Sc3Al2InN6 (Cm): the biaxial strain in the (001) plane at which a target in-plane stress is reached

The in-plane stress of Sc3Al2InN6 (Cm) is to be brought to 3.256 GPa, within 0.800 GPa, by choice of the biaxial strain in the (001) plane. Runs at several settings are calculated with PBEsol in VASP 6.6.1. Runs can be performed at the following settings only: -1.5, -0.75, +0.75 and +1.5 %.

A first run at -1.5 % gives -8.061 GPa. Because more stretching needs more tensile stress, a value that is too low indicates on which side the next setting should lie. The setting +0.75 % was taken and yielded 3.695 GPa. This result is accepted, as it falls within the tolerance of the target. The search required two runs.